My goal was a mean nearest-neighbour distance of 2.169 Å for ZnBeS2 (P3m1), within 0.001 Å, by adjusting the strain along [0001] under uniaxial stress. I did the calculations in GPAW at the rSCAN level. Of all the settings, only -2, -1, 0, +1 and +2 % are open to me for runs.

At -1 %, the first result was 2.160 Å. The value so far was too low. Since stretching a crystal usually moves its atoms apart, I knew which side to go to, and the next run at 0 % gave 2.167 Å. That moved toward the target, though not enough. I continued to +1 % and got 2.174 Å. I could not find a setting within the tolerance. The target, 2.169 Å, lies between what I got for 0 % and for +1 %, which are next to each other in the list. 0 % is closer, with 2.167 Å, and linear interpolation suggests the target would be reached near +0.3 %.